# Search over biaxial strain in the (0001) plane for a given volume per atom of Fe3Sn (P6_3/mmc)

The question addressed here is which biaxial strain in the (0001) plane gives Fe3Sn (P6_3/mmc) a volume per atom of 14.125 Å³, to within 0.020 Å³. Runs are carried out with PET-OMat-S in UPET 0.3.1. Only the settings -0.5, 0, +0.5 and +1 % are available for these runs.

Run one is made at −0.5 % and gives 13.791 Å³.

The value so far is too low. Since stretching a crystal usually gives it more volume, the next setting lies on the side this indicates, and +0.5 % gives 14.003 Å³.

On a linear estimate from the two most recent runs, the target lies near +1.08 %. A run at +1 %, the nearest available setting, gives 14.113 Å³.

This is within tolerance of the target, so the search ends here.